The lattice parameter c of Sn3Se4S2 (R3) was to be brought to 17.17 Å, within 0.04 Å, by choosing the pressure. Each run used PBE+D3(BJ) in VASP. Runs were possible only at 0, 0.5, 1, 1.5 and 2 GPa.

At 0 GPa, the first run gave 17.85 Å.
It is known that pressure usually shortens the lattice parameters. Because the current value was too high, 1 GPa was chosen next. It gave 17.44 Å.
From a straight line through the last two points, the target lay at about 1.66 GPa. A run at the nearest available setting, 1.5 GPa, returned 17.29 Å.
The last two results, joined by a straight line, pointed to about 1.90 GPa. The nearest setting was 2 GPa, which gave 17.15 Å.
The result fell inside the tolerance, so no further runs were made. The search took four runs.